A crystal with the chosen Debye temperature among crystals that contain iron

Goal: a Debye temperature of 93.13 K, within 20.00 K, among 11 crystals that contain iron. The Debye temperature comes from PET-OMat-S calculations in UPET, one candidate at a time.

The candidates and their known mean atomic masses are:

\begin{tabular}{lrr}
\hline
candidate & structure & mean atomic mass (u) \\
\hline
ZnFeTe2 & P-3m1 & 94.11 \\
FeRu3 & Cu3Au type & 89.76 \\
MnFeCo3Ni3 & P-4m2 & 57.96 \\
MnFeNiPt & Cmmm & 91.14 \\
MnFe2Co & Cmmm & 56.39 \\
Sc5FeN6 & P-3m1 & 30.39 \\
ZrInFeAu & P4mm & 114.71 \\
RbFeTe2 & C2/c & 99.13 \\
FeCo6Pd & Pmm2 & 64.48 \\
FeSe & wurtzite & 67.41 \\
Fe4Ni & I4/m & 56.41 \\
\hline
\end{tabular}

Earlier results for crystals that contain iron show that those with a higher mean atomic mass mostly have a lower Debye temperature. This guides the choice of the next candidate.

1. Starting with Sc5FeN6, the Debye temperature is 822.76 K.
2. The result is above the target. I turn to a crystal with a higher mean atomic mass, RbFeTe2 (99.13 u), which gives 108.54 K.

The target is met by RbFeTe2, with 108.54 K, after two runs in all.